Finding the wanted maximum gap near the Fermi level among tin-doped crystals that contain nitrogen

Using PBEsol in VASP, we calculate the maximum gap near the Fermi level of 11 tin-doped crystals that contain nitrogen one at a time until one lies within 0.06 eV of 0.78 eV. The following table gives the change in volume per atom of the candidates, taken from earlier calculations.

```json
[
  {"candidate": "GaNO4", "crystal structure": "I-4", "defect": "Sn-doped, cell of 24 atoms", "change in volume (%)": 5.2},
  {"candidate": "Al2GaN3", "crystal structure": "Cm", "defect": "Sn-doped, cell of 36 atoms", "change in volume (%)": 3.1},
  {"candidate": "GaBN2", "crystal structure": "P3m1", "defect": "Sn-doped, cell of 48 atoms", "change in volume (%)": 1.9},
  {"candidate": "AlGa2N3", "crystal structure": "I-4m2", "defect": "Sn-doped, cell of 30 atoms", "change in volume (%)": 3.6},
  {"candidate": "Y2ScInN4", "crystal structure": "I-4m2", "defect": "Sn-doped, cell of 32 atoms", "change in volume (%)": 0.0},
  {"candidate": "ScAl2N3", "crystal structure": "Immm", "defect": "Sn-doped, cell of 30 atoms", "change in volume (%)": 2.7},
  {"candidate": "YScAl2N4", "crystal structure": "P2/m", "defect": "Sn-doped, cell of 32 atoms", "change in volume (%)": 0.2},
  {"candidate": "Ga2B3N5", "crystal structure": "Cm", "defect": "Sn-doped, cell of 30 atoms", "change in volume (%)": 3.1},
  {"candidate": "Al2B3N5", "crystal structure": "Cm", "defect": "Sn-doped, cell of 30 atoms", "change in volume (%)": 3.3},
  {"candidate": "Sc2Ga2InN5", "crystal structure": "R3m", "defect": "Sn-doped, cell of 40 atoms", "change in volume (%)": 1.5},
  {"candidate": "ScAlGa2N4", "crystal structure": "P-42m", "defect": "Sn-doped, cell of 32 atoms", "change in volume (%)": 3.2}
]
```

Earlier results for tin-doped crystals that contain nitrogen suggest a rule. Those with a larger change in volume per atom mostly show a larger maximum gap near the Fermi level, and this steers the choice. We start with Sn-doped AlGa2N3 and obtain a maximum gap near the Fermi level of 1.87 eV. The result exceeds the target. We pick a crystal with a smaller change in volume per atom, Sn-doped YScAl2N4 at 0.2 %, and obtain 0.90 eV. This is too high, so the next candidate has a smaller change in volume per atom: Sn-doped Y2ScInN4, with 0.0 %. It gives 0.79 eV. With this result the target of 0.78 eV is met, and the search among the crystals is complete.